### Progress report: searching films with (110) faces for a given electron affinity

Among 12 films with (110) faces, I am looking for one with an electron affinity of 3.97 eV, within 0.10 eV. I calculate the electron affinity one candidate at a time with PBEsol in GPAW.

The table below gives the mean nearest-neighbour distance of each candidate, as known from earlier calculations.

| candidate | crystal structure | film | mean nearest-neighbour distance (Å) |
|---|---|---|---|
| MgV2O6(110) | C2/m | 13.0 Å | 1.724 |
| CuI(110) | zinc blende | 8.4 Å | 2.530 |
| KCl(110) | rock salt | 6.6 Å | 3.066 |
| GaB2As3(110) | Cmc2_1 | 10.7 Å | 2.112 |
| SnSiO4(110) | C222_1 | 10.2 Å | 1.704 |
| CuCl(110) | zinc blende | 3.8 Å | 2.210 |
| BP(110) | zinc blende | 19.2 Å | 1.942 |
| Hg2SeS(110) | – | 9 Å, S at the surface | 2.529 |
| Cd3Te2Se(110) | – | 14 Å, Se at the surface | 2.699 |
| InCuSe2(110) | I-42d | 6.1 Å | 2.405 |
| Cs2NaInCl6(110) | Fm-3m | 14.8 Å | 2.737 |
| GeSnO4(110) | I4_1md | 4.6 Å | 1.881 |

To choose the next candidate, I relied on earlier results for films with (110) faces: in these, a larger mean nearest-neighbour distance mostly comes with a smaller electron affinity.

1. I started with CuI(110). Its electron affinity comes out as 2.99 eV.
2. The value is below the target. I therefore chose CuCl(110), with its smaller mean nearest-neighbour distance of 2.210 Å, and got 3.29 eV.
3. The value is too low. So the next pick is BP(110), whose mean nearest-neighbour distance is smaller, at 1.942 Å. It gives 5.21 eV.
4. A straight line through the last two results puts the target at a mean nearest-neighbour distance of about 2.115 Å. Of the remaining candidates, GaB2As3(110) comes nearest (2.112 Å), and it gives 4.07 eV.

This crystal is the one that matches the target of 3.97 eV, so the search is complete.